Target: an electron affinity of 3.91 eV, within 0.02 eV. The candidates are 8 films that contain tellurium. We run r2SCAN calculations in VASP 6.6.1, one crystal after another. We did not relax the structures again here. They had already been relaxed with LDA.

We already have band gaps for all candidates from earlier calculations. They are listed below.

```
candidate         crystal structure                     film  band gap (eV)
Ge5Te4S(010)                     Cm                    4.1 Å          0.649
Sc2GeTe3Se(010)                Imm2                    5.7 Å          0.483
ZnCd2Hg3Te6(010)                 Cm                   13.5 Å          1.296
ZnTe(110)               zinc blende                   10.6 Å          2.042
Sc2GeTe2Se2(100)               Imm2                    8.3 Å          0.495
Cd3TeSe2(10-10)                   –  11 Å, Te at the surface          1.182
Sb4Te3S3(010)                  C2/m                    4.1 Å          1.522
Pb3TeSeS(11-20)                P3m1                    8.6 Å          1.294
```

In earlier results for films that contain tellurium, candidates whose band gap is larger mostly have an electron affinity that is smaller. We rely on this when choosing.

The first candidate is Cd3TeSe2(10-10). Its electron affinity comes out as 4.03 eV.

This is too high. So we pick a crystal with a larger band gap: ZnCd2Hg3Te6(010), at 1.296 eV. It gives 3.92 eV.

The result is close enough to the target. So this crystal is the one we wanted.